# The minimum direct gap of Hf3Se2S4 (single layer) versus the biaxial strain in its plane, and where it meets the target

Which biaxial strain in its plane brings the minimum direct gap of Hf3Se2S4 (single layer) to 1.29 eV, give or take 0.02 eV? The calculations below, done with r2SCAN in VASP, settle it. The available runs are at -1.5, -0.75, 0, +0.75 and +1.5 %, and computing at any other setting was not possible.

A first run at +1.5 % yields 1.66 eV.

With the first run at the end of the range already too high, the search could only move one way. Running +0.75 % gave 1.57 eV.

The last two results, joined by a straight line, hit the target at roughly -1.58 %. So next is -1.5 %, giving 1.30 eV.

That matches 1.29 eV within tolerance, so the search is done.

If you want to check the numbers, every run is in the table below, in the order of the steps above.

```
strain (%)	minimum direct gap (eV)
1.5	1.66
0.75	1.57
-1.5	1.30
```